Determination of the pressure at which Cd2TeSe (P-6m2) attains a prescribed change in volume per atom

The pressure at which the change in volume per atom of Cd2TeSe (P-6m2) reaches -3.515 %, within 0.400 %, is determined from calculations with PET-MAD-S 1.6 in UPET. The settings accessible to the calculations are restricted to 1.5, 3, 4.5 and 6 GPa.

Starting at 6 GPa, the calculation yields -8.386 %. Since the value at the extreme setting used first was too low, the search was continued on the only remaining side, with 4.5 GPa. A value of -6.654 % was obtained. The straight line through the two latest values crosses the target at roughly 1.8 GPa. Accordingly, 1.5 GPa is chosen as the nearest available setting, and -2.529 % is obtained. The target lies between the results at 1.5 GPa and 4.5 GPa, so the next calculation is carried out at 3 GPa, giving -4.722 %. Neither 1.5 GPa nor 3 GPa gives a result within the tolerance of the target, although these neighbouring settings bracket -3.515 %. The closest result is that of 1.5 GPa, -2.529 %. By linear interpolation, the target would be reached at about 2.2 GPa.